# How I found the strain along [11-20] under uniaxial stress for a chosen volume per atom in Si2GeSn (P3m1)

The question is at which strain along [11-20] under uniaxial stress the volume per atom of Si2GeSn (P3m1) reaches 24.38 Å³, within 0.02 Å³. I answered it with PET-MAD-S 1.6 calculations in UPET. I can only run the calculations at -1.6, -0.8, 0, +0.8 and +1.6 %, so the answer has to come from one of those settings.

My first run was at 0 %, which gives 24.30 Å³. At this point the value is too low. Since stretching a crystal usually gives it more volume, I moved to +1.6 %, which gave 24.49 Å³. From a linear estimate on the last two runs, the target should be at about +0.67 %. I went with +0.8 %, the nearest option, and it gives 24.39 Å³. That meets the target within the tolerance, after three runs.